For Pt2SnS6 (P-31m), we search for the biaxial strain in the (0001) plane that gives a band gap of 0.802 eV, with a tolerance of 0.030 eV. The calculations use rev-vdW-DF2 in CP2K 2026.2. You can pick from -2, -1, 0, +1 and +2 %, and no other settings are possible for the runs.

We start at 0 % and get 0.945 eV.

That is too high. One run does not tell us which way to go, so we make a second run at +2 %, which gives 0.646 eV.

Drawing a straight line through the last two results, the target lies near +1.0 %. The nearest available setting, +1 %, gives 0.793 eV.

This value is close enough to the target, and we stop after three runs.